Tuning the band gap of SiO2 (P3_221) through the biaxial strain in the (0001) plane

In this section I look for the biaxial strain in the (0001) plane that brings the band gap of SiO2 (P3_221) to 6.129 eV, within 0.005 eV, with calculations done in SIESTA 5.4.2 at the PBE level. Before these calculations, the structures of the crystals had been relaxed with a different method, r2SCAN. Only the settings -1, -0.5, 0, +0.5 and +1 % were available for the runs.

Starting at −1 %, the calculation returns 6.143 eV. Run one used an end setting and came out too high. That leaves settings on one side only. Next is −0.5 %, which gives 6.120 eV. Neither −1 % nor −0.5 % meets the tolerance, although the target of 6.129 eV lies between their results and the two settings are neighbours. The closest result is 6.120 eV, from −0.5 %. Drawing a straight line between both results gives about −0.70 % for the target.